# Finding the thickness of a film with (010) faces that gives MgZnCdO3 (Cm) a chosen electron affinity

The question here is at which thickness of a film with (010) faces the electron affinity of MgZnCdO3 (Cm) reaches 4.09 eV, within 0.02 eV. We answer it with r2SCAN+D3(BJ) calculations in the unnamed plane-wave code. The crystal structures were relaxed beforehand with PBEsol, and these calculations start from those structures. The list of possible settings is short: 5, 6.6, 8.3 and 10 Å. Nothing outside that list can be run.

A first run at 10 Å gives 4.18 eV.

Starting at the edge of the available settings gave a value above what we want. Nothing lies past that edge, so the search can only continue inward, with 6.6 Å. That run gives 4.02 eV.

With the target between the results at 6.6 Å and 10 Å, the natural next step is 8.3 Å, which gives 4.08 eV.

Close enough, so no further runs are needed.